Among 11 crystals of three elements, the aim is to find one whose maximum zone-centre phonon frequency without LO shift equals 780.27 cm⁻¹ to within 20.00 cm⁻¹. Candidates are calculated one after another with PET-OMat-S+D3(BJ) in UPET 0.3.1.

The following table reports the mean nearest-neighbour distance of each candidate from earlier calculations.

```
candidate             mean nearest-neighbour distance (Å)
CdHg3Br8 (P-42m)                                    2.654
Sc2AlN3 (P-3m1)                                     2.153
NiICl (R3m)                                         2.526
HgPb3Se4 (Pm)                                       2.834
BiSbS3 (R3m)                                        2.733
NaRuO2 (R-3m)                                       2.149
LaAgSe2 (P2_12_12_1)                                2.752
Zn8Te7Se (Pmm2)                                     2.589
Ge3Sn3N8 (R3)                                       1.900
Si3Ge6Sn5 (R3m)                                     2.522
Sn4Se3S5 (Cm)                                       2.621
```

Among crystals of three elements, a larger mean nearest-neighbour distance mostly goes with a smaller value of maximum zone-centre phonon frequency without LO shift, according to earlier results. The search makes use of this. For BiSbS3, the first candidate, the calculation gives 276.84 cm⁻¹. Too low a value calls for a smaller mean nearest-neighbour distance, so NaRuO2 (2.149 Å) follows. It gives 490.61 cm⁻¹. The result lies below the target. The search therefore moves to Ge3Sn3N8, whose mean nearest-neighbour distance is smaller at 1.900 Å, and obtains 789.59 cm⁻¹. This is the crystal that was looked for, and the search ends.